The question here is at which strain along [0001] under uniaxial stress the mean nearest-neighbour distance of LiHO (R3m) reaches 1.3101 Å, within 0.0010 Å, and calculations with PBE in SIESTA 5.4.2 are used to answer it. The calculations, however, can be carried out only at the settings -4.5, -3, -1.5 and 0 %, and the answer must therefore be sought among these values.

Starting at 0 %, one obtains 1.3138 Å. It is known that stretching a crystal usually moves its atoms apart. With the current value too high, this fixes the side on which the search must continue, and the run with -1.5 % returned 1.3080 Å. With -1.5 % and 0 % adjacent among the available settings and their results lying on opposite sides of 1.3101 Å, no setting remains that could satisfy the tolerance. The nearest result, 1.3080 Å, comes from -1.5 %. A linear estimate between the two suggests that the target would be met at about -1.0 %.